Among 12 crystals that contain lead, the search looks for a maximum zone-centre phonon frequency without LO shift of 733 cm⁻¹, within 20 cm⁻¹. Each candidate receives its own calculation with PBEsol in VASP. Earlier calculations give the volume per atom of each candidate, as the following table lists.

| candidate | volume per atom (Å³) |
|---|---|
| Sn4Pb2Te3Se3 (P2/m) | 29.364 |
| HgPbTeSe (P3m1) | 35.871 |
| Sn2Pb3Se3S2 (R3m) | 26.418 |
| ScPb2SbO6 (Fm-3m) | 13.165 |
| CaPbSe2 (R-3m) | 27.129 |
| Ag2Pb (antifluorite) | 23.636 |
| Sn2Pb3Te3Se2 (Imm2) | 30.517 |
| ScTaPb2O6 (Pmm2) | 13.591 |
| Pb3SeO2 (I4/mmm) | 21.597 |
| MoPb2 (P6_222) | 21.498 |
| Si3Pb (P-4m2) | 24.136 |
| Si9Pb (Imm2) | 21.518 |

In earlier results for crystals that contain lead, the maximum zone-centre phonon frequency without LO shift is mostly lower when the volume per atom is larger. The candidates are chosen with this in mind.

Starting with Sn2Pb3Se3S2, the search obtains 218 cm⁻¹. The result falls short of the target. The search moves to a smaller volume per atom and takes ScPb2SbO6 (13.165 Å³), which gives 800 cm⁻¹. The last two results, joined by a straight line, point to a volume per atom of about 14.691 Å³. ScTaPb2O6 (13.591 Å³) lies nearest and gives 745 cm⁻¹. The search ends here, after three runs, with this crystal as the answer.